## TiO2 (P4_2/mnm): thickness of a film with (100) faces required for a target ionisation energy

The ionisation energy of TiO2 (P4_2/mnm) is to be brought to 7.718 eV (tolerance 0.020 eV) by varying the thickness of a film with (100) faces. Each run uses PBEsol in VASP. Available settings for the runs: 4.6, 6.9, 9.2 and 11.5 Å. No other values can be run.

At 11.5 Å the first run gives 7.648 eV. The starting setting was the end of the available range, and its value was too low. The search can move in one direction only. Next: 6.9 Å, giving 7.815 eV.

Bracket 6.9 Å to 11.5 Å. Intermediate run at 9.2 Å: 7.706 eV. The target was 7.718 eV, and this result is within tolerance. Done.

Each of the runs above appears in the following table, earliest first.

| thickness (Å) | ionisation energy (eV) |
|---|---|
| 11.5 | 7.648 |
| 6.9 | 7.815 |
| 9.2 | 7.706 |